To find a density of 4.25 g/cm³, within 0.20 g/cm³, among 13 crystals that contain oxygen, we evaluate the candidates one at a time with PET-MAD-S 1.6+D3(BJ) in UPET.

The table below lists the mean atomic mass of each candidate, which is already known.

```
candidate  structure  mean atomic mass (u)
Al2O3           C2/m                    20
CdSnO3           R32                    56
LiO         P4_2/mnm                    11
TiO2            Pbcn                    27
SiO2          P3_221                    20
TaAlO4          C2/m                    45
In2O3           C2/m                    56
B6O             R-3m                    12
MgV2O6         Fm-3m                    25
Li2VBiO6          R3                    37
ZrSiO4          P2_1                    31
TaNO            C2/m                    70
Ti3GeO8         C2/m                    29
```

The search draws on a trend among crystals that contain oxygen: in earlier results, those with a higher mean atomic mass mostly show a higher density.

1. For the first candidate, Ti3GeO8, the calculation gives 4.74 g/cm³.
2. Since the value is too high, the search moves to MgV2O6, whose mean atomic mass is lower at 25 u. Its result is 3.74 g/cm³.
3. A straight line through the last two results puts the target at a mean atomic mass of about 27 u. Of the candidates left, TiO2 comes nearest with 27 u, and it gives 4.36 g/cm³.

At 4.36 g/cm³, TiO2 lies close enough to 4.25 g/cm³, and three runs complete the search.